Finding the biaxial strain in the (001) plane that gives Mg4MnO5 (I4/mmm) a chosen in-plane stress

Calculations with PBEsol, run in VASP, can tell us at which biaxial strain in the (001) plane the in-plane stress of Mg4MnO5 (I4/mmm) comes to 4.7 GPa, within a tolerance of 0.6 GPa. The calculations can only be carried out at a fixed set of settings, namely -2, -1, +1 and +2 %.

The search opens at -2 %, with a result of -6.5 GPa. The value so far is too low. Since more stretching needs more tensile stress, the next setting to try is -1 %, on the side this points to. It gives -3.0 GPa. A straight line through the last two runs reaches the target at about +1.2 %. The nearest available setting is +1 %, which gives 2.7 GPa. If the result changed in a straight line, the target would lie at about +1.7 %. The run at +2 %, the nearest available setting, gives 5.0 GPa. The target of 4.7 GPa has now been reached closely enough, and the search finishes after four runs.